This protocol describes a search for the pressure at which the maximum zone-centre phonon frequency without LO shift of CoNi (P4/mmm) equals 303.3 cm⁻¹ within 2.0 cm⁻¹. All runs use PBEsol in GPAW 26.7.0. Each run must use one of the settings 0, 5, 10 and 15 GPa. Other settings are not available.

The first run, at 0 GPa, gives 287.2 cm⁻¹. Because the opening run was made at an extreme setting and already gave a value that is too low, the search can only move in one direction. We continue with 5 GPa, which yields 301.9 cm⁻¹. Since this value is within the tolerance, we stop here, after two runs.